Identifying a crystal among crystals that contain iridium with a required shear modulus

The aim is to find, among 11 crystals that contain iridium, a crystal whose shear modulus is 72 GPa to within 1 GPa. Candidates are calculated one after another using PET-OMat-S in UPET. Earlier calculations provide the volume per atom for every candidate, as given in the following table.

```
candidate      structure  volume per atom (Å³)
Co2Cu3IrWMo           Pm                  12.9
ZrGaIr4            F-43m                  16.8
TiAlCoIr            Pmmm                  13.7
CuIr3         Cu3Au type                  14.1
Cu2Ir             I4/mmm                  12.9
Ni5Ir3Si6Ge2          Pm                  13.6
Ni3IrSi4              Cc                  12.8
Al6CuPt3Ir2         Cmmm                  14.2
TiAlIr              P3m1                  15.3
NbVIr2O8            Pmmm                  11.2
CoIr3C            P4/mmm                  12.6
```

For crystals that contain iridium, previous results indicate that the shear modulus is mostly lower where the volume per atom is larger. The choice of candidates is guided accordingly.

1. The search starts with Co2Cu3IrWMo, and the result is 66 GPa.
2. The result is too low, so a crystal with a smaller volume per atom is taken next: CoIr3C, with a volume per atom of 12.6 Å³. It gives 72 GPa.

Since the value is sufficiently close to the target of 72 GPa, this is the crystal that was being looked for. The search required two runs.